Search for the share of Se replaced by S that gives Zn2AlAgSe4 (I-42m) a target maximum zone-centre vibration frequency

The question is at which share of Se replaced by S the maximum zone-centre vibration frequency of Zn2AlAgSe4 (I-42m) reaches 354.27 cm⁻¹, within 4.00 cm⁻¹. Calculations with PBEsol in the unnamed plane-wave code answer it. The set of accessible settings is limited to 0, 25, 50, 75 and 100 %.

A first run at 50 % gives 411.17 cm⁻¹. The result lies above the target. The direction of change is not yet known. A second run follows at 25 %. It gives 408.77 cm⁻¹.

The target is still ahead in the same direction. The run at 0 % gives 355.01 cm⁻¹. This matches the target of 354.27 cm⁻¹ closely enough. The search ends.